From a set of 11 crystals that contain hydrogen, a crystal with a band gap of 1.8 eV, within 0.1 eV, is to be found by successive PBEsol calculations with SIESTA 5.4.2. Prior to these calculations, all structures were relaxed with r2SCAN. The table below lists the previously known mean atomic mass of each candidate.

```
candidate     structure  mean atomic mass (u)
Ba2Fe2H2Se2O     I4/mmm                 62.48
NaSb3H2O9           P-1                 35.62
NaP3H2O9            P-1                 17.46
Cs2PtH3F3          Fmm2                 57.88
Ca3H2I4          I4/mmm                 69.98
K3SiH7           P4/mbm                 13.86
SrAlSnH            P3m1                 58.58
BaSrHN               Cm                 59.99
NaAs3H2O9           P-1                 26.25
MgH2             rutile                  8.77
FeHSeO               Pm                 37.96
```

Earlier results for crystals that contain hydrogen show that a higher mean atomic mass mostly goes with a smaller band gap, and this trend is used to guide the choice of candidates.

A value of 2.9 eV is obtained for K3SiH7, the first candidate. The result lies above the target, and the next candidate is therefore NaAs3H2O9, whose mean atomic mass is higher at 26.25 u. A value of 2.9 eV is obtained. The value exceeds the target, so a candidate with a higher mean atomic mass is chosen. For FeHSeO (37.96 u), 0.0 eV is obtained. Taking a straight line through the preceding two results, a mean atomic mass near 30.69 u is predicted. Among the remaining crystals, NaSb3H2O9 (35.62 u) is nearest and yields 1.8 eV. This crystal is therefore the one sought, and the search was ended after four runs.